Which biaxial strain in the (11-20) plane gives MoN (NiAs type) a mean nearest-neighbour distance of 2.197 Å? The tolerance is 0.001 Å. Runs with r2SCAN in VASP settle this. The permitted settings are 0, +0.75, +1.5 and +2.25 %. Runs at other settings are not possible.

A first calculation at 0 % yields 2.174 Å. It is known that stretching a crystal usually moves its atoms apart. The value reached so far is too low. The next run therefore uses +0.75 %. Its result is 2.182 Å. A linear estimate from the last two runs puts the target near +2.16 %. The run is made at +2.25 %, the closest setting. The result is 2.197 Å. The result matches the target of 2.197 Å within the tolerance. The search stops after three runs.